Which biaxial strain in the (100) plane gives InCuBr4 (C2/m) an in-plane stress of −1.81 GPa, within 0.20 GPa? Each run is an r2SCAN+D3(BJ) calculation in GPAW 26.7.0. Only the settings -2.4, -1.2, +1.2 and +2.4 % are open for runs.

The first run, at +1.2 %, gives 0.84 GPa.

The value so far is too high. Since more stretching needs more tensile stress, the next setting is −1.2 %, which gives −0.92 GPa.

A straight line through the last two runs reaches the target at about −2.4 %. Nearest available setting: −2.4 %, giving −1.92 GPa.

That lies close enough to the target of −1.81 GPa, and the search stops here after three runs.